Finding a crystal with a wanted Debye temperature among crystals of four elements

The task is to find which of 11 crystals of four elements comes to a Debye temperature of 178.76 K, allowing 20.00 K. The candidates are calculated with PET-MAD-S 1.6 in UPET 0.3.1, one at a time.

The following table gives the mean atomic mass of all candidates, which is known beforehand.

```
candidate    structure  mean atomic mass (u)
Hf3Rh3SiGe2        P-6                   113
Cd2Sn2BiSb3         C2                   130
CaScGaN2           R3m                    37
ZrTiMoSi6           P2                    45
LiZnAlF6          P312                    24
Al4B2P5N            P1                    25
Cs2CdPbBr6       Fm-3m                   106
BaNa4S2Cl2      P4/mmm                    40
Zr2Ta4WC7           Cm                    84
Ca3Ag3AsP2         P-6                    65
Cs2GePbI6         P4/m                   131
```

Earlier results for crystals of four elements show that those with a higher mean atomic mass mostly have a lower value of the Debye temperature. This was used to guide the choice of candidates. The first calculation is for Hf3Rh3SiGe2 and gives 349.36 K. This is too high, so the next candidate has a higher mean atomic mass: Cs2GePbI6, with 131 u. It gives 123.75 K. A straight line through the two latest results points to a mean atomic mass near 127 u. The remaining candidate closest to this is Cd2Sn2BiSb3 (130 u). The calculation yields 174.34 K. This result is close enough to the target of 178.76 K, so the search ends with this crystal after three runs.